Target for SiC3 (P-4m2): an in-plane stress of 12.1 GPa, within 1.0 GPa. I vary the biaxial strain in the (001) plane and calculate each setting with PBEsol in Quantum ESPRESSO. My calculations are restricted to -2, -1, +1 and +2 %, so the answer has to come from those runs.

Starting point: −1 %, giving −6.5 GPa.

More stretching needs more tensile stress. With the current value too low, that points me to +2 %, and the run there gives 11.5 GPa. The result matches the target of 12.1 GPa closely enough, so I end the search.